The task is to set the pressure so that the lattice parameter a of SnS2 (CdI2 type) is 3.641 Å, give or take 0.001 Å. We use r2SCAN+D3(BJ) calculations in VASP. The runs are limited to 0, 0.5, 1 and 1.5 GPa.

At 0 GPa, the first run gives 3.654 Å. The value so far is too high. We know that pressure usually shortens the lattice parameters. So the next run used 0.5 GPa. It gave 3.647 Å. Fitting a straight line to the last two runs, we expect the target at about 0.93 GPa. We run at 1 GPa, as close as we can get. The result is 3.641 Å. That is close enough to the target of 3.641 Å. The search stops here.